Films that contain sulfur: screening by electron affinity

The question here is which of the 9 films that contain sulfur comes to an electron affinity of 4.647 eV, to within 0.040 eV. Calculations are done one candidate at a time, with r2SCAN in the unnamed plane-wave code. Before these calculations, all geometries had been optimised using PBE.

Earlier calculations give the following values of band gap for the candidates:

| candidate | crystal structure | film | band gap (eV) |
|---|---|---|---|
| Ag4GeCS6(010) | Cm | 5.9 Å | 1.01 |
| SnPb4S5(100) | I4/mmm | 8.5 Å | 1.42 |
| PdSeS(100) | Pca2_1 | 11.7 Å | 0.63 |
| Li3PSe2S2(100) | P-42_1m | 9.2 Å | 2.37 |
| CdS(10-10) | wurtzite | 7.3 Å | 1.99 |
| Zn3CdS4(11-20) | P3m1 | 9.8 Å | 2.62 |
| TaAgS3(110) | Cmcm | 13.2 Å | 0.22 |
| ZnS(10-10) | P6_3mc | 6.7 Å | 2.60 |
| ReMoTe2S2(110) | Imm2 | 10.2 Å | 0.23 |

Earlier work on films that contain sulfur suggests that their band gaps and electron affinities mostly move in opposite directions, a larger band gap going with a smaller electron affinity. That guided the selection here.

SnPb4S5(100) is calculated first and gives 3.242 eV. To bring the value up, a candidate with a smaller band gap is needed. TaAgS3(110), whose band gap is 0.22 eV, gives 5.568 eV. On a linear estimate the target corresponds to a band gap of about 0.70 eV. Among those left, PdSeS(100) lies closest with 0.63 eV. Its result is 4.646 eV. This crystal meets the target within the tolerance, and the search finished after three runs.